# A search of films that contain zinc for a prescribed ionisation energy

The question is which of 14 films that contain zinc has an ionisation energy of 5.02 eV, within 0.05 eV. The ionisation energy is calculated for one candidate at a time with PBE in the unnamed code.

The mean nearest-neighbour distance of each candidate is known from earlier calculations and is listed in the following table.

| candidate | crystal structure | film | mean nearest-neighbour distance (Å) |
|---|---|---|---|
| Ba2ZnMoO6(110) | Fm-3m | 8.7 Å | 2.1076 |
| ZnHgO2(11-20) | P3m1 | 6.8 Å | 1.9503 |
| Zn4Te2SeS(010) | Cm | 10.4 Å | 2.4358 |
| InGaZnO4(11-20) | R3m | 8.4 Å | 1.9667 |
| ZnCdSb4(110) | F222 | 4.6 Å | 2.7754 |
| MgZn3Cd2O6(100) | C2 | 10.1 Å | 1.9864 |
| HgZnTe2(11-20) | R3m | 11.3 Å | 2.6980 |
| Zn3CdS4(11-20) | P3m1 | 9.8 Å | 2.3374 |
| Zn2CdO3(100) | Cmc2_1 | 5.1 Å | 1.9451 |
| Zn2Hg2TeSe2S(11-20) | R3m | 4.3 Å | 2.4481 |
| ZnCdTeSe(11-20) | R3m | 19.7 Å | 2.5608 |
| ZnS(10-10) | P6_3mc | 16.7 Å | 2.3061 |
| MgZnSe2(11-20) | R3m | 12.4 Å | 2.4791 |
| ZnSnN2(100) | Pca2_1 | 11.8 Å | 2.0139 |

Earlier results for films that contain zinc show that those with a larger mean nearest-neighbour distance mostly have a lower ionisation energy. This guides the choice of the next candidate.

The first candidate is Ba2ZnMoO6(110), whose ionisation energy comes out as 5.43 eV. The value lies above the target. Choosing a larger mean nearest-neighbour distance, the next candidate is ZnS(10-10) at 2.3061 Å, giving 5.83 eV. The rule of thumb fails for ZnS(10-10), whose result moved away from the target. Factors other than the mean nearest-neighbour distance evidently contribute, and further candidates are examined. Being above the target, the result points to a crystal with a larger mean nearest-neighbour distance. For HgZnTe2(11-20), with 2.6980 Å, the calculation gives 5.06 eV. This crystal is therefore the one sought, and the search ends.